This report tracks a search: we vary the pressure for CdS (zinc blende) until its minimum direct gap reaches 1.92 eV within 0.01 eV, calculating with G0W0@PBE in VASP 6.6.1. We relax the crystal structures with PBEsol before these calculations. We restrict the search to 0, 1, 2 and 4 GPa, since the setup allows runs at these settings only.

The first result is 2.08 eV, at 4 GPa.

At the outermost setting the first run gives a value that is too high. The remaining candidates all lie on one side, and the next run, with 1 GPa, gives 1.97 eV.

By a linear estimate, the target lies at about −0.4 GPa. The run at 0 GPa, the nearest available setting, gives 1.93 eV.

This falls within the tolerance, which completes the search in three runs.